Calculations with SevenNet-0 in SevenNet were used to establish at which strain along [010] under uniaxial stress the volume per atom of TiO2 (Pbcn) comes to 10.464 Å³, with a tolerance of 0.006 Å³. Calculations are available only at -3, -2, -1 and 0 %.

The first run, at 0 %, gave 10.502 Å³. As the result is too high and stretching a crystal usually gives it more volume, the search was moved accordingly. With −2 %, 10.419 Å³ was obtained. Joining the last two results by a straight line puts the target at roughly −0.9 %. At −1 %, the nearest available setting, the result was 10.461 Å³. The required value of 10.464 Å³ is reproduced within the tolerance. No further settings were tried.